For CuAu (P4/mmm), we search for the pressure that gives a lattice parameter a of 2.8835 Å within 0.0020 Å. The runs use PET-OMat-S in UPET 0.3.1. Calculations are available only at 0, 1.5, 3, 4.5 and 6 GPa.

The first run, at 0 GPa, gives 2.9017 Å. So far the value is too high. The next setting is 3 GPa, chosen because pressure usually shortens the lattice parameters. It gives 2.8830 Å. It matches the target of 2.8835 Å within the tolerance. No further runs are needed. Interpolated, the setting for exactly 2.8835 Å is about 2.92 GPa.